In this example we had 9 crystals that contain tin and wanted to find one with an elastic constant C44 of 108 GPa, within 3 GPa. We calculated the elastic constant C44 with PET-OMat-S in UPET, one candidate at a time.

The volume per atom of each candidate was already known from earlier calculations. We listed these values in the table below.

| candidate | volume per atom (Å³) |
|---|---|
| InAgAu4Sn6 (P3m1) | 24.836 |
| Ta2CoCuSn2 (P3m1) | 17.087 |
| CuSn (NiAs type) | 19.406 |
| Ge7Sn8C (F-43m) | 28.116 |
| Hf3Nb3SnSb (R3) | 20.242 |
| Au3Pd4Sn2 (P-3m1) | 20.838 |
| MgSnN2 (P-6m2) | 13.328 |
| ZnGa2SnN4 (I-42m) | 12.807 |
| Ni2CuSn (Heusler) | 13.300 |

Our choice was guided by earlier results for crystals that contain tin. In those, a larger volume per atom had mostly come with a lower elastic constant C44.

We began with Ge7Sn8C and obtained an elastic constant C44 of 35 GPa. The result was below the target. We therefore picked Ta2CoCuSn2, with a smaller volume per atom of 17.087 Å³, and got 67 GPa. Too low. We moved to a crystal with a smaller volume per atom and chose ZnGa2SnN4, at 12.807 Å³. Its result was 118 GPa. From a linear estimate through the last two points, the target lay near a volume per atom of 13.646 Å³. The nearest candidate left was MgSnN2, with 13.328 Å³. Its result was 110 GPa. This was the crystal we had been looking for, so the search stopped here.